My aim was to find a crystal among 11 crystals that contain cobalt with a mean nearest-neighbour distance of 2.608 Å, allowing a deviation of 0.010 Å. Each candidate was calculated separately with MACE-MPA-0 in MACE.

The candidates and their known mean atomic mass are given in the following table.

| candidate | structure | mean atomic mass (u) |
|---|---|---|
| Co2RhMo | P4/mmm | 79 |
| MnCo6Pt | P4/mmm | 75 |
| Co3Ni3Pd2 | Pm | 71 |
| Mn3CoTe4 | C2/m | 92 |
| CoNiOsSi6 | P3m1 | 53 |
| LaCo2B2 | I4/mmm | 56 |
| CoCu | P3m1 | 61 |
| Co2NiPt | P3m1 | 93 |
| Co4PdPt5 | P4/m | 132 |
| TaCo2Sn | Heusler | 104 |
| NbCo6Mo | P-6m2 | 68 |

Among crystals that contain cobalt, a higher mean atomic mass mostly goes with a larger mean nearest-neighbour distance, according to earlier results. This helped me decide which candidate to try. My first calculation was for CoNiOsSi6, with a result of 2.340 Å. The value was too low. I therefore picked Co2NiPt, with a higher mean atomic mass of 93 u, and got 2.493 Å. The straight line through the two most recent results meets the target at a mean atomic mass of about 123 u. The nearest candidate still left was Co4PdPt5 (132 u), which gave 2.605 Å. This crystal matches the target of 2.608 Å within the tolerance, which ended my search.